For TiS2 (CdI2 type), we want a volume per atom of 18.371 Å³ (within 0.020 Å³) and ask which biaxial strain in the (0001) plane gives it. Calculations with PBE+D3(BJ) in GPAW were used to find out. The runs were limited to 0, +0.5, +1 and +1.5 %, so no other settings were available to us.

At 0 %, the result is 17.932 Å³.

So far the value is too low. We know that stretching a crystal usually gives it more volume, so the next step was +0.5 %, which gave 18.075 Å³.

The linear estimate from the last two runs is about +1.53 %. We used +1.5 %, the nearest available setting, which gives 18.364 Å³.

This is close enough to 18.371 Å³, and we are done after three runs.